### Screening crystals of space group I-4m2 that contain tellurium for a target value of the formation energy

Among 10 crystals of space group I-4m2 that contain tellurium, one is sought whose formation energy equals −0.541 eV/atom within 0.030 eV/atom. The candidates are calculated one after the other with r2SCAN in the unnamed plane-wave code. The mean atomic mass is known for every candidate and is given in the following table.

```
candidate    mean atomic mass (u)
ScGeBiTe4                  119.57
MgHg4Te5                   146.47
YGeSbTe4                   113.39
Mg2Zn2CdTe5                 92.98
Cs2TeSeO8                   50.03
TlAgTe2                    141.86
MgZn4Te5                    92.38
Be4CdTe5                    78.65
Zn5TeS4                     58.27
GaGeSbTe4                  110.64
```

Among crystals of space group I-4m2 that contain tellurium, a higher mean atomic mass has in earlier results mostly gone with a higher formation energy, and the search is guided accordingly. Starting with Mg2Zn2CdTe5, the calculated formation energy is −0.747 eV/atom. The value is too low. Taking YGeSbTe4 next, whose mean atomic mass is 113.39 u and thus higher, gives −0.537 eV/atom. As this agrees with the target value of −0.541 eV/atom within the tolerance, this crystal is the one sought.